We have 9 crystals that contain hafnium and want one whose Debye temperature is 415.95 K, plus or minus 10.00 K. One candidate at a time, we calculate it with PET-OMat-S in UPET 0.3.1.

The mean atomic mass of every candidate is known in advance, so here it is.

| candidate | mean atomic mass (u) |
|---|---|
| HfTi2Te3 (P-62c) | 109.5 |
| HfTi5Ge4 (P4/m) | 70.8 |
| ZrHf3Si3Ge (Pm) | 97.9 |
| Hf5TiTe6 (P-62m) | 142.2 |
| Zr5HfC2N4 (Pm) | 59.6 |
| Hf4VN5 (R-3m) | 83.5 |
| HfPdGe (half-Heusler) | 119.2 |
| HfPdRuSi2 (I-4m2) | 88.4 |
| HfNb4N5 (C2/m) | 62.0 |

For crystals that contain hafnium, the mean atomic mass and the Debye temperature have mostly moved in opposite directions in earlier results: a higher mean atomic mass, a lower Debye temperature. That tells us where to look next.

We start with Zr5HfC2N4, and its Debye temperature comes out at 611.05 K. We're over the target, so the next candidate should have a higher mean atomic mass. HfTi2Te3 has 109.5 u, and it comes out at 319.83 K. A linear estimate from the last two results points to a mean atomic mass of roughly 93.0 u. So we take HfPdRuSi2, whose mean atomic mass is 88.4 u, and get 396.58 K. The linear estimate says a mean atomic mass of about 83.1 u. The best match left is Hf4VN5, with 83.5 u, and it comes out at 491.21 K. So where does that leave us? Going by the results so far and the rule we used to steer the search, the crystal we want should have a mean atomic mass somewhere between 83.5 u and 88.4 u. None of the candidates we haven't tried yet falls in that window. The closest we got was HfPdRuSi2, at 396.58 K, so after four runs this is where the search ends without a match.